Strain along [100] under uniaxial stress as a handle on the transverse strain of HfTi2N3 (Immm)

So, for HfTi2N3 (Immm), we're looking for the strain along [100] under uniaxial stress where the transverse strain comes out at 0.6 %, within 0.1 %. Each run is a PET-OMat-S calculation in UPET. Here the choice is fixed in advance: a run is possible at -2.4, -1.2, +1.2 and +2.4 % and at no other setting.

First we try -1.2 %, which gives 0.3 %. Here is the reasoning. The value is too low, and a crystal that is stretched in one direction usually shrinks across it. Following that, we pick -2.4 % and get 0.6 %. Here the result is inside the tolerance, and the search is done after two runs.